The question is which of 10 films with (111) faces has a work function equal to 3.365 eV to within 0.060 eV. Candidates are calculated one after another with PBEsol, using VASP.

For each candidate, the mean nearest-neighbour distance from earlier calculations is as follows.

| candidate | crystal structure | film | mean nearest-neighbour distance (Å) |
|---|---|---|---|
| MgAg3(111) | – | 9 Å, Ag at the surface | 2.85 |
| Cd3Pd(111) | – | 7 Å, Cd at the surface | 2.85 |
| CuPt2(111) | – | 14 Å, Cu at the surface | 2.65 |
| CdAg2Pd(111) | – | 7 Å, Ag at the surface | 2.80 |
| CaCd3(111) | Cu3Au type | 13.2 Å | 3.13 |
| Co(111) | – | 8 Å, Co at the surface | 2.39 |
| Co2Pd3(111) | – | 11 Å, Co at the surface | 2.57 |
| AuPd3(111) | Cu3Au type | 9.1 Å | 2.76 |
| Sc5Ga6In9(111) | – | 13 Å, Ga at the surface | 3.02 |
| Ca3Y2Cd15(111) | – | 13 Å, Y at the surface | 3.13 |

Selection rule, valid for films with (111) faces: a larger mean nearest-neighbour distance mostly indicates a smaller work function, according to earlier results.

1. The search begins with AuPd3(111), which gives 5.439 eV.
2. To lower the result, CaCd3(111) is chosen, whose mean nearest-neighbour distance is larger (3.13 Å). Its value is 3.405 eV.

The search is complete: the crystal sought has been identified after two runs.